Which of 14 crystals that contain ruthenium has a density of states near the Fermi level of 1.19 states/eV per atom, to within 0.04 states/eV per atom? To answer this, the density of states near the Fermi level is calculated for one candidate at a time, with AM05 in SIESTA 5.4.2. The crystal structures had been relaxed beforehand with another method, PBEsol.

The mean atomic mass of each candidate is known already. The values are these:

```
candidate  structure  mean atomic mass (u)
RuWO5           Amm2                    52
Ni3Ru5          Pmm2                    85
Al4NiRu         R-3m                    45
CoRu8         I4/mmm                    96
RuPbO3        I4/mcm                    71
BaSrRu2O6       Amm2                    52
Al3NiCuRu       P3m1                    51
BaSrRu2O6       Imm2                    52
Sr2ZrRuO6     P4/mmm                    46
NbNiRuSi2      I-4m2                    62
LuRu2Sn      Heusler                   124
YRu2P2        I4/mmm                    71
AgRu         WC type                   104
AgRu            Cmmm                   104
```

Among crystals that contain ruthenium, a higher mean atomic mass has mostly gone together with a higher density of states near the Fermi level in earlier results, and this is used to choose among the candidates.

The search begins with Al4NiRu, for which the calculation gives 0.55 states/eV per atom. As the result lies below the target, the next choice is Ni3Ru5, with a higher mean atomic mass of 85 u. It gives 1.21 states/eV per atom. The result fits the target, so this is the crystal in question. In all, two runs were made.